# Crystals of space group C2/m with a given minimum direct gap

Target: a minimum direct gap of 6.465 eV (within 0.200 eV) among 12 crystals of space group C2/m. Candidates are calculated one at a time with mBJ using VASP. The crystal structures were relaxed beforehand with PBEsol. The mean atomic mass is already known for each candidate:

```
candidate  mean atomic mass (u)
Na2CO3                       18
SnPb2O6                      70
GaInCu2O4                    47
Pb4TeSe3                    149
V2Zn2O7                      31
ScAl5N6                      22
Li2ScBiS4                    50
AlInS3                       48
AlIn4N5                      56
TiGe3O8                      33
Y2Si2O7                      31
Mg3ZnO4                      25
```

Within crystals of space group C2/m, earlier data link a higher mean atomic mass with a smaller minimum direct gap in most cases. This guides the choice, and the rule is not applied beyond crystals of space group C2/m.

First candidate: AlIn4N5, giving 2.084 eV. The next candidate, ScAl5N6, has a lower mean atomic mass of 22 u and gives 4.211 eV. Too low: the search moves to a lower mean atomic mass, choosing Na2CO3 (18 u). The result is 7.561 eV. The search did not find the wanted crystal. Its mean atomic mass should fall between 18 u and 22 u, going by the rule followed and the results from three runs. No candidate left untried lies in that interval. The closest result was for Na2CO3, with 7.561 eV.